Which of 10 films that contain chromium gives a net spin moment per atom of 0.27 μB? We accept results within 0.02 μB. Calculations use PBEsol in the unnamed code, one candidate at a time. Earlier calculations give the mean nearest-neighbour distance of each candidate. The table below lists them.

\begin{tabular}{lrrr}
\hline
candidate & crystal structure & film & mean nearest-neighbour distance (Å) \\
\hline
Ti2CrN3(010) & Immm & 8.3 Å & 2.02 \\
NaCr2Ag3O4(10-10) & – & 10 Å, Na at the surface & 2.03 \\
Ti3CrCN3(010) & Cm & 4.5 Å & 1.96 \\
Y4CrNi3(001) & – & 11 Å, Cr at the surface & 2.66 \\
Ti3Cr2N5(100) & C2/m & 4.3 Å & 1.88 \\
Cr2CuAg3O4(10-10) & – & 10 Å, Cu at the surface & 2.01 \\
Ti2Cr2BiSb3(10-10) & – & 14 Å, Bi at the surface & 2.72 \\
CrNi3(100) & I4/mmm & 6.9 Å & 2.39 \\
CrCoSi2(001) & P2\_1 & 13.6 Å & 2.30 \\
CrFe2(10-10) & P-3m1 & 13.7 Å & 2.37 \\
\hline
\end{tabular}

In earlier results for films that contain chromium, candidates whose mean nearest-neighbour distance is larger mostly have a net spin moment per atom that is larger. We rely on this when choosing.

The search begins with Ti3CrCN3(010), which gives 0.05 μB. The result is below the target. The next candidate should have a larger mean nearest-neighbour distance. We take NaCr2Ag3O4(10-10), whose mean nearest-neighbour distance is 2.03 Å, and get 0.55 μB. Drawing a straight line through the last two results gives a mean nearest-neighbour distance of about 1.99 Å. We pick Cr2CuAg3O4(10-10), whose mean nearest-neighbour distance of 2.01 Å is closest. It gives 0.54 μB. Result: no match found. The search rule and the data so far put the mean nearest-neighbour distance of the wanted crystal between 1.96 Å and 2.01 Å. Every remaining candidate falls outside that range. Closest result: Ti3CrCN3(010), 0.05 μB.